The question is which biaxial strain in the (010) plane gives CdSb (Pbca) a volume per atom of 29.87 Å³, allowing a deviation of 0.05 Å³. I answer it with VASP, at the PBE level. For this question I am restricted to runs at -3, -2, -1 and 0 %.

I start at 0 % and obtain 30.26 Å³. With the value too high at this point, I use the fact that stretching a crystal usually gives it more volume. Accordingly I run −2 % next, which gives 29.62 Å³.

From the last two runs, a straight line points to about −1.2 %. At −1 %, the nearest available setting, the result is 29.90 Å³. This result lies close enough to 29.87 Å³, and the search ends after three runs.